# Target uniaxial stress for SrTe (rock salt): search over the strain along [001] under uniaxial stress

This page records a search for the strain along [001] under uniaxial stress that gives SrTe (rock salt) a uniaxial stress of -1.50 GPa, within 0.10 GPa. All runs were made with SevenNet-0 in SevenNet. No settings other than -2.4, -1.2, +1.2 and +2.4 % are accessible for the runs.

At +1.2 %, a value of 0.59 GPa is found in the first run. It is known that more stretching needs more tensile stress. With the current value too high, the search was therefore moved to -2.4 %, which gave -1.51 GPa. The target of -1.50 GPa is reached within the tolerance. No further settings were tried.